### Required pressure for a given volume per atom of Ru (hcp)

The question is at which pressure the volume per atom of Ru (hcp) reaches 13.342 Å³, within 0.030 Å³. I answer it with rSCAN calculations in VASP. Runs are available only at 0, 4, 8, 12 and 16 GPa.

My first setting was 0 GPa, which gives 13.484 Å³.

Status: the value is too high. From physics, pressure lowers the volume per atom. I therefore ran 8 GPa next, which returned 13.187 Å³.

A linear estimate from the last two points puts the target near 3.8 GPa. I ran the closest setting, 4 GPa, and got 13.331 Å³.

That meets the target within tolerance. I ended the search after three runs.